Runs with HSEsol in the unnamed plane-wave code determine at which biaxial strain in the (001) plane the band gap of La4N3F3 (P2/m) comes to 1.824 eV, within 0.010 eV. Before these calculations, each structure was relaxed with PBE. Calculations can be run at -4.5, -3, -1.5 and 0 % only.

The search starts at 0 %, with a result of 1.854 eV.

Run one, at the limit of the range, gave too high a value, which leaves the settings on one side. Of these, -1.5 % is next and yields 1.826 eV.

The result is within the tolerance, and the search stops.